I look for the pressure at which the volume per atom of FeB4 (Pnnm) comes to 6.977 Å³, within 0.010 Å³, using PBEsol in GPAW 26.7.0. The available settings are 0, 2.5, 5, 7.5 and 10 GPa, and I have no runs between them.

I start at 0 GPa, which gives 7.069 Å³. Because pressure lowers the volume per atom and the current value is too high, the next setting to try is 5 GPa. It gives 6.949 Å³. The runs at 0 GPa and 5 GPa lie on either side of the target, so I go to 2.5 GPa between them and obtain 7.008 Å³. No setting meets the tolerance. The target of 6.977 Å³ lies between the results for 2.5 GPa and 5 GPa, which are neighbours, but neither is close enough. The closest is 5 GPa with 6.949 Å³, and a straight line between the two results reaches the target at about 3.8 GPa.